Which biaxial strain in the (0001) plane gives CaZrO3 (P3m1) the volume per atom we want

This search looks for the biaxial strain in the (0001) plane that gives CaZrO3 (P3m1) a volume per atom of 11.935 Å³, within 0.020 Å³. All runs use LDA in VASP 6.6.1. The available settings are -2, -1, 0, +1 and +2 %, and no others can be run.

We start at +1 % and get 12.153 Å³. We know that stretching a crystal usually gives it more volume. With the current value too high, that points toward 0 %, which comes out at 12.053 Å³. A linear estimate from the last two runs gives about −1.2 %. The nearest setting we can use is −1 %, and it gives 11.946 Å³. This falls inside the tolerance, so the search is finished.